At what thickness of a film with (110) faces does the ionisation energy of CsCl (rock salt) reach 6.229 eV, to within 0.009 eV? We answer this with calculations using HSE06+D3(BJ) in VASP. Before these calculations were made, each structure was relaxed using PBE. It should be borne in mind that the computations are limited to 7.5, 12.5, 17.5 and 22.5 Å.

A first calculation at 17.5 Å yields 6.407 eV. Too high so far. To learn which way the value moves, we add a run at 22.5 Å, which yields 6.409 eV. The direction was wrong, so 12.5 Å, on the opposite side, comes next, giving 6.385 eV. The direction was correct but the distance too small, so 7.5 Å comes next, giving 6.232 eV. That result is close enough to the target of 6.229 eV, and the search ends after four runs.